The aim here is a band gap of 2.988 eV for ZnSiN2 (P2_1/c), to within 0.009 eV, by adjusting the biaxial strain in the (001) plane. Each trial is a calculation with PBE in GPAW. It helps to keep in mind that the calculations cover just -1.5, -1, -0.5 and 0 %, and nothing beyond these settings.

Starting at 0 %, the calculation returns 2.972 eV. The first run already used a setting at one end of the available range, and its result came out too low. That leaves only settings on one side to try, so the next run uses -1 %. It gives 3.054 eV.

The target lies between the results at -1 % and 0 %, so the next run is at -0.5 %, between the two. It gives 3.015 eV. The search ends without a match. Between -0.5 % and 0 %, which sit next to each other among the available settings, the result passes through 2.988 eV, but neither run lands close enough. Of the two, 0 % comes nearest, at 2.972 eV. Interpolating in a straight line suggests the target would be reached at about -0.19 %.